The mean nearest-neighbour distance of crystals of space group R-3m: a targeted search

The question addressed here is which of 14 crystals of space group R-3m reaches a mean nearest-neighbour distance of 2.0570 Å, allowing a deviation of 0.0400 Å. Candidates were calculated singly with PBEsol in VASP 6.6.1. The table below lists the mean atomic mass of each candidate, which is already known.

```
candidate    mean atomic mass (u)
Lu2BiSb                     170.2
Y2ScInN4                     49.2
LuNbO2                       75.0
Pb3P2O8                      62.4
Cd4TeSe3                    101.8
YHf2B6                       56.7
CoGe                         65.8
Li3AgF4                      25.6
Ba2SbCl                     108.0
Cs2SnBr3Cl3                  81.2
Y2AlIn2N5                    50.4
TaCo3                        89.4
ScAuTe2                     124.3
Ca3Ta2O8                     46.9
```

Among crystals of space group R-3m, a higher mean atomic mass has in earlier results mostly gone together with a larger mean nearest-neighbour distance, and the search makes use of this.

The value obtained for Ba2SbCl, the starting candidate, is 3.3683 Å. The next candidate is Li3AgF4, selected for its lower mean atomic mass of 25.6 u, since the previous value was too high. Its result is 2.0635 Å. This is the crystal that was looked for, and the search concludes after two runs.